# Al2PN (P3m1): reaching a target minimum direct gap by varying the thickness of a film with (11-20) faces

At which thickness of a film with (11-20) faces does the minimum direct gap of Al2PN (P3m1) reach 1.97 eV, within 0.03 eV? We answer this with calculations using HSE06 in VASP. Structure relaxation was done separately, with r2SCAN. The runs are limited to 5.2, 7, 8.7 and 10.5 Å.

The first run is at 5.2 Å. It gives 2.48 eV. The first run was made at an extreme setting. Its result was too high. That leaves only the settings on one side. The next choice is 7 Å, which gives 2.41 eV.

The last change helped, but not enough. We go on to 8.7 Å, which gives 1.97 eV. The value lies within the tolerance. We stop after three runs.